Finding the pressure that gives Tl3AsS3 (R3m) a target density

Target: a density of 7.438 g/cm³ for Tl3AsS3 (R3m), to within 0.020 g/cm³, by varying the pressure. Calculations were done with PBEsol in Quantum ESPRESSO. We can carry out calculations at 0, 0.5, 1 and 1.5 GPa, and at no other settings.

We started at 0 GPa, which gives 7.304 g/cm³. So far the result is too low, and pressure raises the density. That points to 1 GPa, which gives 7.547 g/cm³. Drawing a straight line through the last two results suggests about 0.55 GPa. The nearest setting we can use is 0.5 GPa, giving 7.436 g/cm³. This is close enough to 7.438 g/cm³, and the search ends after three runs.

Every run mentioned above appears in the table that follows, listed in order of calculation.

| pressure (GPa) | density (g/cm³) |
|---|---|
| 0 | 7.304 |
| 1 | 7.547 |
| 0.5 | 7.436 |